Question: which of 9 crystals of two elements has a transverse speed of sound of 2.888 km/s, within 0.060 km/s? We calculate the transverse speed of sound with EAM in LAMMPS, one candidate at a time. The mean atomic mass of every candidate is already known:

| candidate | structure | mean atomic mass (u) |
|---|---|---|
| Ni2Cu7 | P-31m | 62 |
| CoAg2 | I4/mmm | 92 |
| Al3Ni | Cu3Au type | 35 |
| AlPb3 | Cu3Au type | 162 |
| AgAu | P4/mmm | 152 |
| CoCu | P4/nmm | 61 |
| Co2Ag3 | R-3m | 88 |
| Fe3Pd2 | I4/mmm | 76 |
| Ni3Au | Pmmm | 93 |

Earlier results for crystals of two elements show that those with a higher mean atomic mass mostly have a lower transverse speed of sound. That guides the choice here.

We start with AlPb3, which gives 1.178 km/s. Below target. Next is Fe3Pd2, with a lower mean atomic mass of 76 u. Result: 2.196 km/s. The result is below the target, so we move to a lower mean atomic mass. Al3Ni has 35 u and gives 4.001 km/s. The last two results, on a straight line, point to a mean atomic mass of about 60 u. CoCu is closest with 61 u and gives 2.542 km/s. After four runs, the search ends without a match. The rule behind the search, together with the results, puts the mean atomic mass of the wanted crystal between 35 u and 61 u, and no candidate we have not yet tried lies in that interval. The nearest result was for CoCu, with 2.542 km/s.